**The biaxial strain in the (0001) plane at which InCuSi2O6 (R3) attains a chosen band gap**

We next determine the biaxial strain in the (0001) plane that gives InCuSi2O6 (R3) a band gap of 1.00 eV, within 0.01 eV, through a series of HLE17 calculations in VASP. We used structures that had previously been relaxed with HSE06. Runs are available at -0.5, 0, +0.5 and +1 % and at no other settings.

At 0 %, the starting point, the result is 0.96 eV. That falls short of the target. To find out which way the setting should move, we ran a second calculation at +1 %, which gives 0.88 eV.

The linear estimate based on the last two runs is about -0.50 %. Running at -0.5 %, the nearest setting on offer, gives 1.00 eV. The result falls within the tolerance, so this setting is the one we keep.